The question for ScN (zinc blende) is which share of Sc replaced by In gives a band gap of 2.785 eV within 0.050 eV. Runs with SCAN in VASP 6.6.1 settle it. Only the settings 0, 25, 75 and 100 % can be computed, and the search is restricted to them.

A first run at 100 % yields 0.000 eV. Run one was made at the edge of the available settings. Its value was too low, which leaves settings on one side only. Setting 25 % comes next and gives 2.651 eV. The change was in the right direction but too small. The next run, at 0 %, yields 2.786 eV. This is within the tolerance, so the search stops here.

Every run described above appears in the following table, in order of execution.

| share replaced (%) | band gap (eV) |
|---|---|
| 100 | 0.000 |
| 25 | 2.651 |
| 0 | 2.786 |